Question: at which biaxial strain in the (010) plane does the in-plane stress of CuPd5As2P2 (Fmm2) reach -2.201 GPa, within 0.100 GPa? Calculations with PET-OMat-S in UPET 0.3.1 are used to find out. Calculations are limited to -2.4, -1.2, +1.2 and +2.4 %.

First run at +1.2 %: 0.380 GPa. More stretching needs more tensile stress. With the value too high, that points to -2.4 % as the next setting. Result: -2.259 GPa. Close enough to -2.201 GPa. Stopped after two runs. By interpolation, the -2.201 GPa mark falls near -2.32 %.